Using CHGNet 0.3.0 in the chgnet package, the biaxial strain in the (010) plane was adjusted from run to run to bring the volume per atom of WSnO4 (Pnna) to 14.839 Å³, within 0.050 Å³. The available settings are limited to -2.4, -1.2, 0, +1.2 and +2.4 %.

At 0 %, the starting point, the result is 14.445 Å³. It is known that stretching a crystal usually gives it more volume. As the value at this point was too low, +2.4 % was chosen next and returned 14.871 Å³. This meets the target within the tolerance, and the search finished after two runs.